Among 10 crystals of space group Cmmm, the search looks for one with a Young's modulus of 78 GPa, within 6 GPa. Each candidate is calculated separately with SevenNet-0 in SevenNet 0.13.0.

The table below collects the mean nearest-neighbour distance of all candidates, as obtained in earlier calculations.

| candidate | mean nearest-neighbour distance (Å) |
|---|---|
| YIn7N8 | 2.3496 |
| Fe7CoPt8 | 2.6481 |
| In2CuAu | 2.7905 |
| Mg3ZnSe4 | 2.7271 |
| MgCoF4 | 2.0278 |
| GeTeO4 | 1.9947 |
| ThMoB4 | 2.0616 |
| ZrHfS2O2 | 2.2574 |
| Ni3RuSi8 | 2.3628 |
| NaLiTa2O6 | 2.0860 |

In crystals of space group Cmmm, the Young's modulus is mostly lower when the mean nearest-neighbour distance is larger, as earlier results show. The search uses this trend to pick candidates.

First calculated is NaLiTa2O6. Its Young's modulus comes out as 238 GPa. The result is too high, so the next candidate has a larger mean nearest-neighbour distance: In2CuAu, with 2.7905 Å. It gives 38 GPa. The linear estimate from the last two results is a mean nearest-neighbour distance of about 2.6496 Å. The closest remaining candidate is Fe7CoPt8, with 2.6481 Å. It gives 162 GPa. A straight line through the last two results puts the target at a mean nearest-neighbour distance of about 2.7446 Å. Of the remaining candidates, Mg3ZnSe4 comes nearest, at 2.7271 Å, and gives 74 GPa. The value meets the target 78 GPa within the tolerance, so this crystal is the result of the search.